A search was made for the biaxial strain in the (010) plane at which the volume per atom of Sc4InN5 (Immm) equals 11.108 Å³ to within 0.020 Å³, using LDA as implemented in SIESTA. Calculations are available only at -1.6, -0.8, 0, +0.8 and +1.6 %, so the search is confined to these settings.

A first run at 0 % produces 11.225 Å³. Because stretching a crystal usually gives it more volume, a result that is too high points to the side of the range where −0.8 % lies, and the run at that setting gave 11.101 Å³. This lies within the tolerance, and the search ended there.